# Searching crystals of space group C2/m for a wanted Debye temperature

We search 13 crystals of space group C2/m for one with a Debye temperature of 470 K, allowing 20 K either way. Each candidate is calculated on its own, with SevenNet-l3i5 in SevenNet. Each candidate's mean nearest-neighbour distance is known from earlier calculations, as shown in this table:

\begin{tabular}{lr}
\hline
candidate & mean nearest-neighbour distance (Å) \\
\hline
ZrTiMo2C4 & 2.1622 \\
Pb7Se2S5 & 3.0106 \\
HfGa6W & 2.6995 \\
Cd5SeS4 & 2.7149 \\
Hf2NbVN4 & 2.1627 \\
W2Mo5 & 2.7273 \\
Ti3VO8 & 1.9543 \\
CoAu2Rh & 2.6982 \\
TaReSi2Pb2 & 2.7804 \\
Mg4ZrHfO8 & 2.0547 \\
NaLi2Rh3O6 & 2.1163 \\
Mg5ZnSi2O10 & 1.8134 \\
Sr2RuBiO6 & 2.1331 \\
\hline
\end{tabular}

We can use a trend seen in earlier results for crystals of space group C2/m. Those with a larger mean nearest-neighbour distance mostly have a lower Debye temperature, which tells us where to look.

First we calculate TaReSi2Pb2 and get a Debye temperature of 228 K. That is too low, so next we try a crystal with a smaller mean nearest-neighbour distance: Hf2NbVN4, whose mean nearest-neighbour distance is 2.1627 Å. It gives 481 K. This crystal meets the target of 470 K, so no more candidates need to be checked. In total the search took two runs.